Using SCAN in GPAW, the pressure is varied until the lattice parameter a of Ta (bcc) lies within 0.001 Å of 3.256 Å. Runs are possible at 0, 1.5, 3 and 4.5 GPa only, so the answer has to be one of these settings.

The search begins at 1.5 GPa, with a result of 3.270 Å. So far the result is too high, and because pressure usually shortens the lattice parameters, the search moves to 4.5 GPa. There the calculation gives 3.255 Å. This is within the tolerance, and the search ends after two runs.